The task is to find, among 9 crystals that contain copper, one with a Debye temperature of 308.5 K ± 7.0 K. The candidates are calculated one after another with MACE-MPA-0 in MACE.

The search is guided by the mean atomic mass, which is known for all candidates:

```
candidate,structure,mean atomic mass (u)
CuPdSn,I4/mmm,96.23
NiCu3Ag2Sn2,Pm,87.81
TiCdNiCu,P4mm,70.63
Cu4AgSn,C2,80.13
Mg3CdCu8,P-4m2,57.81
ZnCu2GeTe4,Aem2,96.94
CuSn5O6,Cm,62.76
La4AlCuO8,C2/m,55.30
Cu4GeP10,R3m,42.44
```

For crystals that contain copper, earlier results suggest that a higher mean atomic mass usually comes with a lower Debye temperature, so the choice follows that trend. We start with NiCu3Ag2Sn2, which gives 217.7 K. The value is too low. Moving to a lower mean atomic mass, we calculate TiCdNiCu, whose mean atomic mass is 70.63 u, and obtain 306.5 K. With a result this close to 308.5 K, this crystal is the one looked for, and the search is complete.